We're looking among 12 crystals of four elements for one with a maximum zone-centre phonon frequency without LO shift of 351.61 cm⁻¹, give or take 20.00 cm⁻¹. Each candidate is calculated with MACE-MPA-0 in MACE 0.3.16, one after the other.

So before starting, here is the bulk modulus of each candidate, as found in earlier calculations.

| candidate | structure | bulk modulus (GPa) |
|---|---|---|
| YSc2InN4 | P2/m | 174 |
| VWSn2S8 | C2/m | 38 |
| Hf2VMoO8 | Cmm2 | 192 |
| NbCrW2C4 | Pmm2 | 350 |
| HfTiTa2Si4 | R3m | 121 |
| TaNb2CN2 | C2/m | 332 |
| SnPb4Te3S2 | R-3m | 42 |
| Ti4Al2CO | P-3m1 | 156 |
| AlB5As2P4 | Cm | 134 |
| CdCuSeS | Pmm2 | 54 |
| Ta2Nb3CN4 | P3m1 | 363 |
| HfNbCr2N2 | P4mm | 265 |

Earlier results for crystals of four elements show that those with a higher bulk modulus mostly have a higher maximum zone-centre phonon frequency without LO shift. That gives us a way to choose the next candidate.

Let's begin with AlB5As2P4. Its maximum zone-centre phonon frequency without LO shift is 561.12 cm⁻¹. We're over the target, so the next candidate should have a lower bulk modulus. VWSn2S8 has 38 GPa, and it comes out at 317.26 cm⁻¹. A straight line through the last two results puts the target at a bulk modulus of about 52 GPa. Of the crystals left, CdCuSeS comes nearest with 54 GPa, and it gives 258.11 cm⁻¹. Against what the rule of thumb suggests, CdCuSeS takes us further from the target, which shows the bulk modulus isn't the whole story. We're under the target, so the next candidate should have a higher bulk modulus. HfTiTa2Si4 has 121 GPa, and it comes out at 352.76 cm⁻¹. This result falls within the tolerance, which makes this crystal the one being looked for.